Sought is the pressure at which RbIO4 (F-43m) has a lattice parameter a of 8.1468 Å, within 0.0400 Å. Calculations with AM05 in SIESTA are used. Results can be obtained at 0, 1.5, 3 and 6 GPa and at no intermediate or additional settings.

A first run is made at 0 GPa, giving 8.4677 Å. It is known that pressure usually shortens the lattice parameters. With the current value too high, 3 GPa was therefore chosen next, and 7.9679 Å was obtained. The linear estimate based on the last two runs is 1.9 GPa. Taking the nearest available setting, 1.5 GPa, yields 8.1454 Å. Since the target is reached within the tolerance, the search is complete.